The question is which of 9 zirconium vacancies reaches a defect formation energy of 3.75 eV to within 0.10 eV. Candidates are calculated one after another with PET-OMat-S in UPET 0.3.1.

For each candidate, the outward shift of the neighbours is already available from previous calculations, as follows.

```
candidate  crystal structure                                                                               defect  mean outward shift of neighbours (Å)
ZrHfN2                 P-6m2                                                         Zr vacancy, cell of 47 atoms                                  0.08
ZrZn2            cubic Laves                                                         Zr vacancy, cell of 23 atoms                                 -0.01
ZrN                NiAs type               Zr vacancy, +1.5% biaxial strain in the (0001) plane, cell of 35 atoms                                  0.12
Zr4CN3                P4/mmm  Zr vacancy (site 2 of 3), +2.4% biaxial strain in the (001) plane, cell of 31 atoms                                  0.09
Zr3NbC2N2               R-3m                                   Zr vacancy (next to 3 C and 3 N), cell of 31 atoms                                  0.08
Zr2CS               P6_3/mmc                                                         Zr vacancy, cell of 31 atoms                                  0.11
Zr5S8                   R-3m                                           Zr vacancy (site 2 of 3), cell of 25 atoms                                  0.02
ZrNbN2                 P-6m2                                                         Zr vacancy, cell of 35 atoms                                  0.06
ZrCr2N3               I4/mmm                                                         Zr vacancy, cell of 23 atoms                                  0.06
```

Among zirconium vacancies, earlier calculations indicate that a larger outward shift of the neighbours usually goes with a higher defect formation energy, and the search is guided accordingly. The Zr vacancy in ZrN is calculated first, giving a defect formation energy of 4.01 eV. The result exceeds the target. The next candidate therefore has a smaller outward shift of the neighbours: the Zr vacancy in Zr4CN3 (0.09 Å), which gives 4.44 eV. Against the rule of thumb, the Zr vacancy in Zr4CN3 lies further from the target than before. The outward shift of the neighbours evidently does not decide the matter alone, and the search goes on. Since the value lies above the target, the Zr vacancy in ZrCr2N3 is chosen for its smaller outward shift of the neighbours of 0.06 Å. Its result is 3.78 eV. This crystal meets the target of 3.75 eV, which concludes the search after three runs.